Here the strain along [001] under uniaxial stress is varied until the volume per atom of Hg2TeSe (P-4m2) lies within 0.010 Å³ of 32.484 Å³. Every run uses revTPSS and the program VASP. Runs are available at -4.5, -3, -1.5 and 0 % only, so the answer must be sought among these settings.

The opening run is made at 0 %, and it returns 32.763 Å³.
Our value is too high at this stage. Since stretching a crystal usually gives it more volume, the next setting to try is −1.5 %, and it gives 32.681 Å³.
The straight line through the last pair of points crosses the target at about −5.1 %, so the next run is at −4.5 %, the nearest setting. It yields 32.490 Å³.
This is within the tolerance, so the search stops here.